Finding one of the crystals that contain lead with the wanted minimum direct gap

Using PBEsol in Quantum ESPRESSO 7.5, we searched among 16 crystals that contain lead for one whose minimum direct gap is 0.43 eV, allowing a deviation of 0.10 eV, and calculated the candidates one by one. As a starting point, the mean nearest-neighbour distance of each candidate, obtained in earlier calculations, is given in the table below.

```
candidate      structure  mean nearest-neighbour distance (Å)
Pb2TeSe             C2/m                                 3.10
Ge2Pb3Te5           R-3m                                 3.07
SrTi2PbO6          I-42m                                 2.10
PbIF              P4/nmm                                 2.80
In4PbI6             Pbam                                 3.25
SrHfSnPbO6        P4/mmm                                 2.21
BaPbC2S2N2Cl2         Pm                                 1.96
ZrAl2PbO6            R32                                 1.97
SrTiSnPbO6        P4/mmm                                 2.14
Si4GePbN8            I-4                                 1.77
BaZrHfPbO6          Pmmm                                 2.24
HfPbN2            P4/nmm                                 2.12
ZrSnPb2O6           Pmm2                                 2.13
PtPbF6              R-3m                                 2.04
ZnPbS2               R3m                                 2.44
SrCaTiPbO6           I-4                                 2.08
```

Among crystals that contain lead, a larger mean nearest-neighbour distance has generally gone together with a smaller minimum direct gap in earlier results, so the search was steered accordingly.

For SrTiSnPbO6, the first candidate, the minimum direct gap turned out to be 2.37 eV.

Since the value lay above the target, the next candidate was Pb2TeSe, which has a larger mean nearest-neighbour distance of 3.10 Å, and its calculation returned 0.38 eV.

The search therefore stopped with this crystal as the one being looked for.